## Finding the share of Sn replaced by Ge that gives Sn3N4 (P6_3/m) the wanted lattice parameter a

This page tracks a search: what share of Sn replaced by Ge brings the lattice parameter a of Sn3N4 (P6_3/m) to 8.306 Å, to within 0.040 Å? The calculations use PBEsol in the unnamed code. Only 0, 16.7, 66.7, 83.3 and 100 % are available as settings for the runs.

Starting at 100 %, we obtain 8.057 Å. Our first run sits at an extreme setting, and its value comes out too low. Only settings on one side remain, so we try 66.7 % next, which gives 8.304 Å. This lies within the tolerance, so the search stops here after two runs.